The aim is to find the biaxial strain in the (001) plane at which Ca3In (Fm-3m) has a mean nearest-neighbour distance of 3.4542 Å, to within 0.0020 Å. Calculations use PBEsol in VASP 6.6.1. The choice of setting is limited to -2, -1, 0, +1 and +2 %.

A first calculation at 0 % yields 3.4360 Å. The value so far is too low. Since stretching a crystal usually moves its atoms apart, the next setting is +1 %. It gives 3.4449 Å.

A straight line through the last two runs reaches the target at about +2.0 %. The nearest available setting is +2 %. It gives 3.4555 Å. This value is within the tolerance of the target. The search took three runs in total.

Runs, in the order they were made:

```
strain (%)  mean nearest-neighbour distance (Å)
0                                        3.4360
1                                        3.4449
2                                        3.4555
```